### Search among crystals of two elements for a given mean nearest-neighbour distance

Which of 13 crystals of two elements has a mean nearest-neighbour distance of 2.253 Å within 0.030 Å is determined by MACE-MPA-0+D3(BJ) calculations in MACE, one candidate at a time.

For all candidates, the mean atomic mass is known beforehand:

| candidate | mean atomic mass (u) |
|---|---|
| CsF (rock salt) | 76 |
| AgBr (rock salt) | 94 |
| BaO (rock salt) | 77 |
| HfO2 (P2_1/c) | 70 |
| BiSe (P-3m1) | 144 |
| NbN (I4_1md) | 53 |
| ZrS2 (P2_1/c) | 52 |
| HgO (zinc blende) | 108 |
| InS (R-3m) | 73 |
| SiP (Cmc2_1) | 30 |
| ZnSe2 (Pa-3) | 74 |
| ZrS3 (P2_1/m) | 47 |
| SrC2 (C2/c) | 37 |

For crystals of two elements, earlier results show mean atomic masses and mean nearest-neighbour distances rising together in most cases, and the choice of candidates follows this.

1. The search begins with BaO, at 2.772 Å.
2. The result is too high. Next is SiP, whose mean atomic mass is lower (30 u), giving 2.263 Å.

This is within tolerance of the target, 2.253 Å, so this crystal is the one sought. The search took two runs.